Task: among 11 silver-doped crystals, find one with a substitution energy of 9.915 eV ± 0.100 eV. Candidates are calculated one by one with MACE-MPA-0 in MACE.

The table below lists the distance to the site's neighbours for each candidate, as obtained in earlier calculations.

| candidate | crystal structure | defect | mean distance to neighbours (Å) |
|---|---|---|---|
| CuPt | R-3m | Ag-doped, cell of 32 atoms | 2.729 |
| In | bcc | Ag-doped, cell of 32 atoms | 3.115 |
| LuScPt2Bi2 | R3m | Ag-doped, cell of 24 atoms | 2.937 |
| Na2Pt | Cmcm | Ag-doped, +1.5% biaxial strain in the (10-10) plane, cell of 24 atoms | 3.235 |
| CrSiTe3 | – | Ag-doped, sheet, cell of 30 atoms | 2.974 |
| Al5Ni2 | P6_3/mmc | Ag-doped, cell of 28 atoms | 2.600 |
| CoNi3Si8 | Pm-3m | Ag-doped, cell of 24 atoms | 2.547 |
| YPtBi | half-Heusler | Ag-doped, cell of 24 atoms | 2.919 |
| Al4NiPtIrRu | Pmmm | Ag-doped, cell of 32 atoms | 2.823 |
| MgS | P6_3mc | Ag-doped, cell of 32 atoms | 2.562 |
| Si3SnO8 | Pmmm | Ag-doped, cell of 36 atoms | 2.049 |

Earlier results for silver-doped crystals show that those with a larger distance to the site's neighbours mostly have a lower substitution energy. This trend, which holds for silver-doped crystals, was used to guide the choice. First run, Ag-doped CrSiTe3: substitution energy 0.736 eV. Too low. Next is Ag-doped Si3SnO8, whose distance to the site's neighbours is smaller (2.049 Å). Result: 9.889 eV. The crystal sought is therefore this one. No further candidates were examined.